The task in this exercise is to find the biaxial strain in the (001) plane that brings the band gap of PbS (rock salt) to 0.309 eV, to within 0.008 eV, using PBEsol as implemented in VASP. Calculations are available only at the following settings: 0, +1, +2 and +3 %.

At 0 %, the first result is 0.198 eV. Here the first result is too low, and it came from an extreme setting. That leaves settings on one side only. Taking +1 % next, we obtain 0.261 eV.

The linear estimate from the last two runs is about +1.8 %. Taking the nearest setting, +2 %, we find 0.313 eV. Since this result is within the tolerance of the target, no further run is needed.